We want to know at what pressure the lattice parameter a of CaSe (rock salt) comes to 5.8424 Å, give or take 0.0060 Å. To find out, we run PBEsol in VASP. The available settings are 0, 1, 2 and 4 GPa. Nothing in between can be computed.

The first run, at 0 GPa, gives 5.8756 Å. The result so far is too high. Since pressure usually shortens the lattice parameters, the next run uses 1 GPa, which gives 5.8395 Å. This value is close enough to the target, and we stop after two runs.